# A crystal of required band gap, sought among crystals of space group R3m

Which of 12 crystals of space group R3m has a band gap of 0.972 eV, within 0.090 eV? The band gap is calculated for one candidate at a time with r2SCAN+D4 in VASP. Before these calculations, the structures were relaxed with r2SCAN. The known mean atomic masses of the candidates are as follows.

| candidate | mean atomic mass (u) |
|---|---|
| LaLuBiAs | 149.4 |
| B2SbAs | 54.6 |
| GaInSb2 | 107.0 |
| Al2Au2C3 | 69.1 |
| Al2SbAs | 62.7 |
| Ga2SbAs | 84.0 |
| MgZnSe2 | 61.9 |
| InGaZnO4 | 44.8 |
| KBrO3 | 33.4 |
| Al7Sb3As4 | 61.0 |
| GaCdAsSe | 84.0 |
| In2SbAs | 106.6 |

Earlier results for crystals of space group R3m show that those with a higher mean atomic mass mostly have a smaller band gap. This guides the choice of candidate.

For Ga2SbAs, the first candidate, the band gap comes out at 0.000 eV. With the result below the target, Al7Sb3As4 follows, having a mean atomic mass of 61.0 u, which is lower. Its result is 0.961 eV. This crystal meets the target within the tolerance and is the one sought, found after two runs.